The question is at which share of F replaced by H the volume per atom of NaF (rock salt) reaches 13.7 Å³, within 0.1 Å³. We answer it with PET-MAD-S 1.6 calculations in UPET. The available runs are at 0, 25, 50, 75 and 100 % only.

Run one, at 0 %: 12.1 Å³. The first run used a setting at the end of the range. Its result was too low. Only settings on one side remain. The next run uses 50 %. It gives 12.6 Å³. Good direction, not there yet. Going further to 75 % gives 13.0 Å³. Right direction, too short a step. At 100 %, further on, we get 13.7 Å³. That lands within the tolerance around the target 13.7 Å³, and we stop.